# Search over biaxial strain in the (0001) plane for the volume per atom of Al3NiPt (P3m1)

The question is which biaxial strain in the (0001) plane brings the volume per atom of Al3NiPt (P3m1) to 15.10 Å³, within 0.03 Å³. It is answered with MACE-MPA-0 in MACE 0.3.16. The data set covers 0, +1, +2 and +3 % and no other settings.

Run 1 is at +1 %. The result is 15.32 Å³. The last value was too high. It is known that stretching a crystal usually gives it more volume. The next run therefore uses 0 %, and the result is 15.11 Å³. This is close enough to 15.10 Å³. The search is complete.